The question is which of 8 crystals that contain tungsten has a minimum direct gap of 1.91 eV, within 0.02 eV. We calculate the minimum direct gap with LAK in VASP, one candidate at a time. Before these calculations, the crystal structures had already been relaxed with r2SCAN+D3(BJ).

We start with the mean atomic mass, which is known for all of them.

```
candidate          mean atomic mass (u)
WMoTe2Se2 (P-6m2)                   115
WMo2Se3S3 (Cm)                       79
WSeS (R3m)                           98
WMoSeS3 (P3m1)                       76
WS2 (P6_3/mmc)                       83
W2SeS3 (Imm2)                        90
W2Mo2SeS7 (Pm)                       72
W2TeSe3 (C2/m)                      122
```

So for crystals that contain tungsten, the earlier results suggest a rule: when the mean atomic mass is higher, the minimum direct gap is mostly smaller. We use that to pick candidates.

1. We start with W2TeSe3, and its minimum direct gap comes out at 1.41 eV.
2. Too low. We go to a lower mean atomic mass and take WSeS, whose mean atomic mass is 98 u. That gives 1.92 eV.

So this crystal is the match, and the search ends after two runs.